We search 12 crystals that contain tin for one with a minimum direct gap of 1.6 eV. A deviation of up to 0.1 eV is accepted. Each candidate is calculated in turn with r2SCAN+rVV10 in VASP 6.6.1. The mean nearest-neighbour distance of every candidate is known from earlier calculations. It is shown below.

```json
[
  {"candidate": "NbSn2BiO6", "structure": "R3", "mean nearest-neighbour distance (Å)": 2.0628},
  {"candidate": "Rb2SnBr6", "structure": "Fm-3m", "mean nearest-neighbour distance (Å)": 2.8637},
  {"candidate": "PtSn2Se3S3", "structure": "Cm", "mean nearest-neighbour distance (Å)": 2.5208},
  {"candidate": "SnPbSeS", "structure": "P-6m2", "mean nearest-neighbour distance (Å)": 2.6907},
  {"candidate": "Sn3Sb6Te11Se", "structure": "Cm", "mean nearest-neighbour distance (Å)": 3.0203},
  {"candidate": "ZnSnSe2", "structure": "P-6m2", "mean nearest-neighbour distance (Å)": 2.5467},
  {"candidate": "GeSnSe2", "structure": "Pm", "mean nearest-neighbour distance (Å)": 2.6295},
  {"candidate": "SrSn3O4", "structure": "Cm", "mean nearest-neighbour distance (Å)": 2.1452},
  {"candidate": "MgSn5O6", "structure": "P4mm", "mean nearest-neighbour distance (Å)": 2.1541},
  {"candidate": "HfSnS4", "structure": "P3m1", "mean nearest-neighbour distance (Å)": 2.5537},
  {"candidate": "SnS", "structure": "Pnma", "mean nearest-neighbour distance (Å)": 2.6334},
  {"candidate": "SnPbO3", "structure": "R3m", "mean nearest-neighbour distance (Å)": 2.1146}
]
```

Among crystals that contain tin, a larger mean nearest-neighbour distance mostly goes with a smaller minimum direct gap. Earlier results show this. We use it to choose the next candidate.

The first candidate is GeSnSe2. Its minimum direct gap comes out at 1.0 eV.

This result is too low. A crystal with a smaller mean nearest-neighbour distance is tried next. That is PtSn2Se3S3, with a mean nearest-neighbour distance of 2.5208 Å. It gives 1.4 eV.

The value lies below the target. So the next candidate should have a smaller mean nearest-neighbour distance. We take MgSn5O6, whose mean nearest-neighbour distance is 2.1541 Å. The result is 1.6 eV.

This is within the tolerance of the target. This crystal is the one we were looking for.